The aim was to identify the biaxial strain in the (111) plane at which Cu3Pd (Cu3Au type) has a density of 10.064 g/cm³, within 0.020 g/cm³. To this end, r2SCAN calculations were carried out with the unnamed plane-wave code. Only the settings -1, 0, +1 and +2 % could be sampled in the calculations.

The search was started at 0 %, where 9.954 g/cm³ was found. The value obtained so far was too low. Since stretching a crystal usually lowers its density, the search moved to -1 %, which gave 10.074 g/cm³.

The target of 10.064 g/cm³ is thus met within the tolerance, and the search was concluded after two runs. Exactly 10.064 g/cm³ would be reached at approximately -0.92 %, as estimated by interpolation between the runs.